Among 9 crystals of two elements, which one has a minimum direct gap of 6.320 eV, to within 0.200 eV? Candidates are calculated one after the other with r2SCAN+D3(BJ) in VASP. The crystal structures used in these calculations had previously been relaxed with PBEsol.

The mean atomic mass is already known for each candidate and is listed in the following table.

\begin{tabular}{lrr}
\hline
candidate & structure & mean atomic mass (u) \\
\hline
CO2 & P2\_13 & 14.7 \\
Ag2O & Pn-3m & 77.2 \\
GeO2 & P2\_13 & 34.9 \\
CO2 & P6\_422 & 14.7 \\
SiO2 & P2\_13 & 20.0 \\
GeO2 & rutile & 34.9 \\
SnO2 & P2\_13 & 50.2 \\
SnO2 & P6\_422 & 50.2 \\
Al2O3 & C2/m & 20.4 \\
\hline
\end{tabular}

Among crystals of two elements, a higher mean atomic mass has mostly been found together with a smaller minimum direct gap in earlier results, and the search is directed accordingly. The search begins with Ag2O. Its minimum direct gap is calculated to be 0.285 eV. Being below the target, this result points to a crystal with a lower mean atomic mass. SiO2, whose mean atomic mass is 20.0 u, gives 6.276 eV. The value agrees with the target of 6.320 eV within the tolerance, so this crystal is the one being looked for.